Tuning the density of AlCuS2 (I-42d) through the biaxial strain in the (110) plane

This search looks for the biaxial strain in the (110) plane that gives AlCuS2 (I-42d) a density of 3.39 g/cm³, within 0.01 g/cm³. Each run is a calculation with r2SCAN in the unnamed plane-wave code. The calculations could be run only at -3, -1.5, 0, +1.5 and +3 %.

At −3 %, the first calculation yields 3.62 g/cm³. The result is too high. Basic physics says that stretching a crystal usually lowers its density. This makes −1.5 % the sensible next setting. It returns 3.56 g/cm³.

By a linear estimate, the target lies near +2.7 %. The next run uses the closest setting, +3 %. It returns 3.37 g/cm³. The target is caught between −1.5 % and +3 %. So we run at +1.5 %, inside that range. It yields 3.43 g/cm³. The search stops here with no setting that fits. Neighbouring settings +1.5 % and +3 % give results on either side of 3.39 g/cm³. Neither is within the tolerance. Setting +3 % comes closest, with 3.37 g/cm³. Linear interpolation puts the target at around +2.5 %.

Here are all the runs, in the order they were carried out.

| strain (%) | density (g/cm³) |
|---|---|
| −3 | 3.62 |
| −1.5 | 3.56 |
| 3 | 3.37 |
| 1.5 | 3.43 |